Finding the biaxial strain in the (001) plane that gives Fe5SiB2 (I4/mcm) a chosen maximum atomic spin moment

In this part I wanted to find out at which biaxial strain in the (001) plane the maximum atomic spin moment of Fe5SiB2 (I4/mcm) reaches 2.018 μB, within 0.007 μB. To answer this I ran calculations with PBE in GPAW 26.7.0. Only -2.4, -1.6, -0.8 and 0 % could be used as settings in my runs.

I began with a run at 0 %, which gave 2.098 μB.

The starting setting was already at the limit of the range, and the value was too high, so only one direction was left to search. The run with −1.6 % gave 2.014 μB. Since this lies within the tolerance, I took it as the final result and stopped.